### Finding the pressure at which CaAg2S2 (P-3m1) reaches a target lattice parameter c

The pressure is sought at which the lattice parameter c of CaAg2S2 (P-3m1) reaches 6.51 Å, within 0.03 Å. This is answered by calculations with HSE06 in VASP 6.6.1. The runs are limited to 0, 5, 10 and 20 GPa.

First, 0 GPa is tried. It gives 6.84 Å.

10 GPa is chosen next. The reason is that the current value is too high and pressure usually shortens the lattice parameters. The run at 10 GPa gives 6.52 Å.

With this, the tolerance is met after two runs. No further runs are made.